**Strain along [1-100] under uniaxial stress and the Fermi velocity of HfMoN2 (P-6m2)**

Calculations with LDA in SIESTA were used to find at which strain along [1-100] under uniaxial stress the Fermi velocity of HfMoN2 (P-6m2) came to 2.476 ×10⁵ m/s, within 0.030 ×10⁵ m/s. Relaxed structures were taken from prior PBE calculations. The settings open to the runs were limited to -3, -2, -1 and 0 %.

The first run, at 0 %, gave 2.395 ×10⁵ m/s.

Starting from an extreme setting gave a value that was too low. With every remaining setting on one side, −2 % was tried next, and the result was 2.666 ×10⁵ m/s.

The straight line through the two latest points met the target at about −0.6 %. At −1 %, the nearest available setting, the result was 2.471 ×10⁵ m/s.

Since this lay within the tolerance, the search was complete.

Every run mentioned above appears in the table below, in the order it was made.

| strain (%) | mean Fermi velocity (×10⁵ m/s) |
|---|---|
| 0 | 2.395 |
| −2 | 2.666 |
| −1 | 2.471 |